Calculations with PBEsol in GPAW 26.7.0 are used to find out which share of Si replaced by Ge brings the density of Si3Sn (P3m1) to 4.25 g/cm³, to within 0.09 g/cm³. No settings other than 0, 33.3, 66.7 and 100 % can be used in the calculations.

The value at 100 %, the first setting tried, is 5.44 g/cm³. Since the first result was too high and it came from the setting at the very end of the range, the search had to move in the only direction left. This led to 66.7 %, which gave 4.89 g/cm³. From the last two runs, a straight line would reach the target near 28 %. Since the nearest available setting is 33.3 %, the next run uses it and gives 4.26 g/cm³. The result is within the tolerance, so the search is complete after three runs.